The aim is to find, among 8 crystals of space group P-4m2 that contain arsenic, a crystal whose lattice parameter a is 4.352 Å to within 0.020 Å. Each candidate is calculated in turn with optB88-vdW using CP2K.

Below are the candidates together with their mean atomic mass, which is known already.

| candidate | mean atomic mass (u) |
|---|---|
| Ga2SbAs | 84.0 |
| GaBAs2 | 57.6 |
| AlBAs2 | 46.9 |
| ZnSnAs2 | 83.5 |
| GaAlAs2 | 61.6 |
| In2AsN | 79.6 |
| Li2Zn2AsP | 41.8 |
| GaIn5As6 | 91.1 |

In earlier results for crystals of space group P-4m2 that contain arsenic, those with a higher mean atomic mass have mostly had a larger lattice parameter a as well, and this guides the choice here.

For the first candidate, ZnSnAs2, the calculated lattice parameter a is 4.252 Å. The value falls short, so the next choice is GaIn5As6, whose mean atomic mass of 91.1 u is higher. Its result is 4.346 Å. Since this meets the target value 4.352 Å, the search is finished.